## Finding the biaxial strain in its plane that gives ZrSnSe4 (single layer) a chosen mean nearest-neighbour distance

For ZrSnSe4 (single layer), we search for the biaxial strain in its plane that brings the mean nearest-neighbour distance to 2.746 Å, allowing a deviation of 0.002 Å. All runs use PBE in SIESTA. Only the following settings are available for runs: 0, +1.5, +3 and +6 %.

The run at 0 % comes first and gives 2.734 Å.

The value so far is too low. Since stretching a crystal usually moves its atoms apart, the next setting should be +1.5 %. The run at +1.5 % gives 2.746 Å. That is within the tolerance, and the search is complete.